Target: density of BN (wurtzite) at 3.56 g/cm³ ± 0.01 g/cm³. Variable: pressure. Method GFN1-xTB, program tblite. Runs are available only at 0, 4, 8 and 16 GPa.

Initial setting 0 GPa, result 3.49 g/cm³. The result is too low, and pressure raises the density. That points to 8 GPa, which was run next and gives 3.56 g/cm³. This is within the tolerance around the target of 3.56 g/cm³, so the search ends here after two runs.